The question is which of 11 films that contain aluminium has a work function of 4.443 eV, within 0.030 eV. We calculate the work function one candidate at a time, with PBEsol in VASP 6.6.1. From earlier calculations we already know the mean nearest-neighbour distance of every candidate. They are collected here.

```
candidate,crystal structure,film,mean nearest-neighbour distance (Å)
AlIn2SbP2(11-20),P-3m1,5.7 Å,2.60
AlB2PN2(100),Imm2,4.0 Å,1.67
MgAl2Cu(001),Cmcm,3.6 Å,2.52
TiAl2(010),Cmmm,18.1 Å,2.71
Al2Ga3Sb4P(100),Imm2,6.4 Å,2.57
Ti3Al2Ga(100),C2/m,8.4 Å,2.75
Al4Ag3(100),C2/m,5.7 Å,2.69
Zr2Al(11-20),P6_3/mmc,9.7 Å,2.84
AlIr2Si2(10-10),P-3m1,10.7 Å,2.38
NbAlRu2(110),Heusler,8.7 Å,2.58
Al3Ni2Rh(001),C2/m,6.2 Å,2.46
```

In earlier results for films that contain aluminium, the mean nearest-neighbour distance and the work function mostly move in opposite directions: a larger mean nearest-neighbour distance tends to come with a smaller work function. This informs which candidate we take.

For Ti3Al2Ga(100), the first candidate, the work function is 4.005 eV. The value falls short, so we go to AlIr2Si2(10-10), whose mean nearest-neighbour distance of 2.38 Å is smaller. We obtain 4.964 eV. Treating the last two results as lying on a straight line, we expect the target near a mean nearest-neighbour distance of 2.58 Å. We take NbAlRu2(110), whose mean nearest-neighbour distance of 2.58 Å is closest, and get 4.579 eV. If we draw a straight line through the last two results, the target falls at a mean nearest-neighbour distance of roughly 2.65 Å. The closest candidate left is Al4Ag3(100), at 2.69 Å, which yields 4.224 eV. From a linear estimate based on the last two results, the target lies at a mean nearest-neighbour distance of about 2.62 Å. The nearest remaining candidate, AlIn2SbP2(11-20) with 2.60 Å, gives 4.428 eV. With this crystal the target of 4.443 eV is met, and the search ends after five runs.